Selecting among films that contain indium by minimum direct gap

Which of 15 films that contain indium has a minimum direct gap of 1.184 eV, within 0.060 eV? The candidates were calculated one at a time with PBE in SIESTA 5.4.2 to answer this.

The following table gathers the mean nearest-neighbour distance of the candidates, taken from earlier calculations.

```
candidate,crystal structure,film,mean nearest-neighbour distance (Å)
InAuCl2(001),–,"9 Å, Au at the surface",2.4712
In2AsP(11-20),R3m,4.3 Å,2.5723
GaInS3(010),Cm,7.6 Å,2.3504
InN(110),zinc blende,3.5 Å,2.0988
GaInAsN(11-20),P3m1,3.8 Å,2.0749
In2Si2O7(110),C2/m,10.5 Å,1.7495
ScInN2(010),Pmmn,4.6 Å,2.2311
TaInO4(001),–,"8 Å, O at the surface",1.9458
InTe(100),I4/mcm,4.3 Å,3.0551
In5Sb2As3(110),–,"11 Å, Sb at the surface",2.6785
In3Sb2As(100),I-4m2,4.6 Å,2.7583
ScInCdO4(11-20),R3m,3.5 Å,2.0731
ScInO3(001),C2/m,13.1 Å,2.1024
InBi(110),zinc blende,4.8 Å,2.9444
InP(110),zinc blende,10.5 Å,2.5789
```

Earlier results for films that contain indium show that those with a larger mean nearest-neighbour distance mostly have a smaller minimum direct gap, and this guided the choice of candidates.

Starting with ScInN2(010), the calculation yields 1.625 eV. To bring the value down, the search moves to a larger mean nearest-neighbour distance and takes InAuCl2(001) (2.4712 Å), which gives 2.866 eV. That InAuCl2(001) moves the result away from the target shows that the mean nearest-neighbour distance is not the only factor at work, and the search carries on. Since the result lies above the target, the next candidate has a larger mean nearest-neighbour distance. It is InTe(100), at 3.0551 Å, and it gives 0.854 eV. Drawing a straight line through the last two points gives a mean nearest-neighbour distance of roughly 2.9593 Å for the target, and the nearest remaining candidate, InBi(110) (2.9444 Å), yields 1.143 eV. This is the crystal the search was looking for, so no further candidates were examined.